Which of 9 crystals that contain hafnium has a mean nearest-neighbour distance of 2.18 Å, within 0.02 Å? Mean nearest-neighbour distance is calculated for one candidate at a time with PBE in Quantum ESPRESSO. The following table lists the known mean atomic mass of each candidate.

```
candidate,mean atomic mass (u)
HfSi2GeO8 (Cm),36
HfWS5 (I4mm),75
Hf3SnO8 (I-42m),65
HfV2H4 (I4_1/a),41
ZrHf5N6 (C2/m),89
Hf2Nb2MoC5 (R-3m),70
ZrHfCN (R3m),74
Hf3TiO8 (Cmmm),59
KLaHf2O6 (Fm-3m),63
```

Earlier results for crystals that contain hafnium show that those with a higher mean atomic mass mostly have a larger mean nearest-neighbour distance. This guides the choice of candidates.

Candidate 1: HfWS5, result 2.30 Å. This is too high, so a crystal with a lower mean atomic mass is next: Hf3SnO8, with 65 u. It gives 2.04 Å. A straight line through the last two results puts the target at a mean atomic mass of about 70 u. Of the candidates left, Hf2Nb2MoC5 comes nearest, at 70 u, and it gives 2.25 Å. Status: no match. Expected mean atomic mass range, from the results so far and the search rule: 65 u to 70 u. Untried candidates in that range: none. Closest result: Hf2Nb2MoC5, with 2.25 Å.